This search targets a volume per atom of 22.562 Å³ (within 0.050 Å³) for Si7Ge4Sn (Cm) by varying the biaxial strain in the (010) plane. All runs use PET-OMat-S in UPET. Calculations were feasible at -3, -2, -1 and 0 % and at no other setting.

I begin at -1 %, where I find 22.256 Å³.

At this point my result was too low. It is known that stretching a crystal usually gives it more volume, so the next setting I chose was 0 %, and it yielded 22.586 Å³.

This is close enough to 22.562 Å³ to meet the tolerance, and I stopped there.